The aim is to find the strain along [11-20] under uniaxial stress at which the band gap of HfSe2 (CdI2 type) reaches 0.96 eV, within 0.01 eV. Calculations with HSE06+D3(BJ) in VASP are used. All structures had been relaxed with r2SCAN+D3(BJ) before these calculations. Calculations are available only at -1.5, -1, -0.5 and 0 %.

We start at 0 % and obtain 1.16 eV.

With the value of the first run too high at the extreme setting, the search can proceed in one direction only. It continues with -0.5 %, giving 1.09 eV.

Fitting a straight line to the last two runs puts the target near -1.43 %. At -1.5 %, the nearest available setting, the result is 0.96 eV.

With the target of 0.96 eV met within tolerance, no further run is needed. The search took three runs.

The runs, listed in the order in which they were made:

```json
[
  {"strain (%)": 0, "band gap (eV)": 1.16},
  {"strain (%)": -0.5, "band gap (eV)": 1.09},
  {"strain (%)": -1.5, "band gap (eV)": 0.96}
]
```